This section identifies which of 14 crystals of space group Cm has a minimum direct gap of 1.5 eV, within 0.1 eV. We calculated candidates one by one with AM05 in VASP 6.6.1.

Earlier calculations provide the volume per atom for all candidates. The table lists them.

<table>
<tr><th>candidate</th><th>volume per atom (Å³)</th></tr>
<tr><td>Y2AlIn3N6</td><td>12.591</td></tr>
<tr><td>Y2Sc3AlN6</td><td>12.007</td></tr>
<tr><td>SiGe</td><td>21.518</td></tr>
<tr><td>In2SiGeO7</td><td>12.544</td></tr>
<tr><td>Si10GeSn</td><td>21.340</td></tr>
<tr><td>ScAlIn2N4</td><td>13.811</td></tr>
<tr><td>Sc2Sn2Se5</td><td>25.438</td></tr>
<tr><td>Ga2SiGeO7</td><td>11.103</td></tr>
<tr><td>AlGaIn2N4</td><td>13.146</td></tr>
<tr><td>AlGaO3</td><td>10.023</td></tr>
<tr><td>HfSn3Se2S6</td><td>24.192</td></tr>
<tr><td>Si3GeC4</td><td>10.763</td></tr>
<tr><td>Cd4Se3S</td><td>27.697</td></tr>
<tr><td>Ge3SnTe4</td><td>27.603</td></tr>
</table>

Earlier results for crystals of space group Cm show that those with a larger volume per atom mostly have a smaller minimum direct gap. We used this to guide the choice.

We began with Ga2SiGeO7, which gives 2.8 eV. The result exceeds the target. Si10GeSn, with its larger volume per atom of 21.340 Å³, gives 0.8 eV. The value is too low. The next candidate, ScAlIn2N4, has a smaller volume per atom of 13.811 Å³ and gives 1.5 eV. This is the crystal that was sought.